Which share of Ta replaced by Nb gives TaGaO4 (P2/c) a density of 7.076 g/cm³, within 0.100 g/cm³? Calculations with MACE-MPA-0, carried out in MACE 0.3.16, settle this. Calculations are available only at 0, 25, 50, 75 and 100 %.

A first run at 100 % gives 5.642 g/cm³.

The opening run, at an outermost setting, returned a value below the target. All remaining candidates lie on one side of it. The search continues with 50 %, which gives 6.779 g/cm³.

The right direction is now known, but more is needed. The next run at 0 % gives 7.925 g/cm³.

With the target between the values at 0 % and 50 %, the search moves to 25 %. This run gives 7.350 g/cm³.

The search ends without a setting inside the tolerance. The target of 7.076 g/cm³ falls between the results for the adjacent settings 25 % and 50 %. The better of these is 25 %, which gives 7.350 g/cm³. Interpolating linearly between them gives roughly 37 %.